### Biaxial strain in the (001) plane required for a target minimum direct gap in Li2CdSnS4 (Pmn2_1)

This record addresses the following question: at which biaxial strain in the (001) plane does the minimum direct gap of Li2CdSnS4 (Pmn2_1) reach 1.861 eV, within 0.020 eV? The answer is determined by calculations with PBEsol in VASP. Results exist for the settings 0, +1.2, +2.4 and +3.6 % only. Intermediate settings were not computed.

The first run, at 0 %, gives 1.947 eV. A value that is too high at the outermost setting leaves only one direction open. This was the outcome of the first run, and the search continued with +1.2 %, which gave 1.864 eV. This value lies within the tolerance of the target, and the search stops after two runs.